This section looks for the shear strain ε_xz at which the energy above the undeformed crystal of SiC (P6_3mc) comes to 2.9 meV/atom (to within 0.4 meV/atom). The calculations use PBEsol in the unnamed code. The choice of settings is limited to +0.4, +0.8, +1.2, +1.6 and +2 %, and no further values can be calculated.

We begin at +1.6 %, which gives 5.2 meV/atom.

So far the result is too high. Given that the energy rises as the crystal is deformed further, the setting on the side indicated is +1.2 %, and it yields 2.9 meV/atom.

Since this is close enough to 2.9 meV/atom, the search ends at this point.